One candidate at a time, Stillinger-Weber runs in LAMMPS 22 Jul 2025 look for a crystal among 15 films with (11-20) faces with a surface energy of 0.784 J/m², within 0.020 J/m².

Each candidate's mean nearest-neighbour distance, taken from earlier calculations:

| candidate | crystal structure | film | mean nearest-neighbour distance (Å) |
|---|---|---|---|
| Zn2SeS(11-20) | P3m1 | 9.9 Å | 2.3795 |
| CdHgSeS(11-20) | R3m | 8.6 Å | 2.5587 |
| ZnSe(11-20) | wurtzite | 10.1 Å | 2.4546 |
| Zn5Te2Se2S(11-20) | R3m | 8.3 Å | 2.4657 |
| ZnCdSe2(11-20) | R3m | 8.3 Å | 2.4936 |
| ZnS(11-20) | P6_3mc | 9.6 Å | 2.3391 |
| Zn3CdS4(11-20) | P3m1 | 9.8 Å | 2.3568 |
| ZnCdHgSe3(11-20) | P3m1 | 10.5 Å | 2.5364 |
| Zn2CdSe3(11-20) | P3m1 | 8.3 Å | 2.4771 |
| ZnCdHgS3(11-20) | P3m1 | 8.0 Å | 2.4329 |
| ZnCdSeS(11-20) | R3m | 8.0 Å | 2.4373 |
| ZnHgSe2(11-20) | R3m | 10.4 Å | 2.4994 |
| CdHgS2(11-20) | R3m | 8.3 Å | 2.5293 |
| Zn2Cd2SeS3(11-20) | R3m | 10.0 Å | 2.4273 |
| Hg3TeS2(11-20) | P3m1 | 6.6 Å | 2.5808 |

Since a larger mean nearest-neighbour distance has mostly meant a lower surface energy for films with (11-20) faces in earlier results, the next candidate is picked by its mean nearest-neighbour distance. First up is ZnSe(11-20), at 0.950 J/m². To come down, the next choice is CdHgS2(11-20), whose mean nearest-neighbour distance of 2.5293 Å is larger. It gives 0.790 J/m². The result meets the target of 0.784 J/m², which ends the search with this crystal.